### Finding the strain along [010] under uniaxial stress at which GeSn3O8 (Immm) reaches a target band gap

For GeSn3O8 (Immm), the strain along [010] under uniaxial stress is varied until the band gap comes to 0.74 eV, within 0.01 eV. The calculations use PBE in Quantum ESPRESSO 7.5. No settings other than -1.5, -0.75, 0, +0.75 and +1.5 % can be run.

A first calculation at +0.75 % yields 0.65 eV.
This is below the target. One run does not show which way to go, so a second run is made at +1.5 %. It gives 0.63 eV.
The last step went in the wrong direction, so the next run is at -0.75 %, on the other side. It gives 0.71 eV.
A straight line through the last two runs reaches the target at about -1.59 %. The nearest available setting is -1.5 %, which gives 0.74 eV.
That meets the target of 0.74 eV. Search complete.